This search covers 11 crystals of space group Pnma that contain selenium. The goal is a band gap of 0.93 eV, within 0.05 eV. Each candidate is calculated in turn with r2SCAN in the unnamed plane-wave code. The following values of the mean nearest-neighbour distance were calculated earlier. There is one per candidate.

| candidate | mean nearest-neighbour distance (Å) |
|---|---|
| BiAsSe | 2.6819 |
| TlAgSe | 2.8630 |
| CuPSe | 2.2266 |
| LaYSe3 | 2.8516 |
| SnSeO5 | 1.7076 |
| Bi2Se3 | 2.7664 |
| As2Se3 | 2.4178 |
| ThSe2 | 2.9907 |
| TiSe | 2.5309 |
| AgSbSe | 2.5941 |
| Sc2Se3 | 2.7515 |

Earlier results for crystals of space group Pnma that contain selenium show a trend. Those with a larger mean nearest-neighbour distance mostly have a larger band gap. This trend guides the choice of candidates. First, BiAsSe is calculated. It gives 0.00 eV. The value falls short of the target. The search moves to a larger mean nearest-neighbour distance. TlAgSe has 2.8630 Å and gives 0.91 eV. This matches the target of 0.93 eV within the tolerance. The search ends with this crystal.